Among 8 crystals that contain platinum, we look for one whose density of states near the Fermi level is 0.657 states/eV per atom, to within 0.020 states/eV per atom. Each candidate is calculated separately with PBE, using Elk. The crystal structures were not relaxed with the same method. That step had already been done with r2SCAN.

We already know the mean atomic mass of each crystal, and the table gives these values.

```
candidate           mean atomic mass (u)
YPt3B (Pm-3m)                      137.0
AlPt (R-3m)                        111.0
TaPtIrW (Pmm2)                     188.0
PtW (Pmma)                         189.5
VPt2 (Immm)                        147.0
Ag3Pt (Cu3Au type)                 129.7
Pt3Sn (Cu3Au type)                 176.0
AlPt (CsCl type)                   111.0
```

For crystals that contain platinum, earlier results suggest a simple trend: the mean atomic mass and the density of states near the Fermi level tend to rise together, so a higher mean atomic mass mostly means a higher density of states near the Fermi level. We let this trend guide the search.

We start the search with AlPt (R-3m) and obtain 0.267 states/eV per atom. That lies below the target, so we look for a higher mean atomic mass. The choice is Pt3Sn, whose mean atomic mass is 176.0 u, and the result is 0.297 states/eV per atom. This is too low, so we turn to a crystal with a higher mean atomic mass: PtW, whose mean atomic mass is 189.5 u. It gives 0.650 states/eV per atom. This is close enough to the target, so we have found the crystal in question.